## Finding the biaxial strain in the (0001) plane that gives MnFe2 (CdI2 type) a chosen maximum zone-centre phonon frequency without LO shift

For MnFe2 (CdI2 type), we look for the biaxial strain in the (0001) plane at which the maximum zone-centre phonon frequency without LO shift comes to 298 cm⁻¹, within 1 cm⁻¹. Each run is a calculation with LDA in GPAW. Calculations are available only at the following settings: -4.5, -3, -1.5 and 0 %.

Our starting point is 0 %, which gives 302 cm⁻¹. Since the first run already sat at one end of the range of settings and its value was too high, the remaining candidates all lie on one side of it. Of these, -1.5 % comes next, and it gives 301 cm⁻¹. The change was in the right direction but not large enough. So we move further, to -4.5 %, which gives 294 cm⁻¹. A linear estimate from the last two runs puts the target at about -2.8 %. The nearest setting we can use is -3 %, and it gives 298 cm⁻¹. With this, the target of 298 cm⁻¹ is met within the tolerance, and the search is complete.